Goal: find which of 16 crystals that contain cadmium comes to a band gap of 0.687 eV, within 0.100 eV. I ran r2SCAN in VASP 6.6.1, one candidate after another.

This table gives the mean atomic mass of each candidate, known before the search.

| candidate | structure | mean atomic mass (u) |
|---|---|---|
| YCdGe | P6_3/mmc | 91.32 |
| LuCd | CsCl type | 143.69 |
| ZnBe5Cd3Hg3S12 | P31m | 59.76 |
| MgCd2Te2S | Imm2 | 89.40 |
| MgCdGe2As4 | I-4 | 72.71 |
| Cd2SeS | I2_12_12_1 | 83.96 |
| In2CdGeBi4 | I-42m | 156.32 |
| MgZnCd2Te4 | Cm | 103.11 |
| CdHg3Te2Se2 | Cmm2 | 140.92 |
| Mg4ZnCdO6 | Cm | 30.92 |
| Cd2BiCl | R3m | 117.31 |
| CsCdBrCl2 | P4/mmm | 79.22 |
| AlCd2AgTe4 | Amm2 | 108.76 |
| Zn2CdHg3O6 | P3m1 | 78.41 |
| Mg2CdSe2S | Cmc2_1 | 58.50 |
| CdSn3Te4 | P4/mmm | 122.37 |

For crystals that contain cadmium, earlier results point to a pattern: a higher mean atomic mass usually comes with a smaller band gap. That is what I went by here. I began with Cd2BiCl and got 0.000 eV. Since the result is below the target, I picked YCdGe, with a lower mean atomic mass of 91.32 u. Its result is 0.000 eV. To bring the value up I chose MgCdGe2As4, with a lower mean atomic mass (72.71 u). It gives 0.705 eV. This crystal fits the target within the tolerance, and I stopped the search after three runs.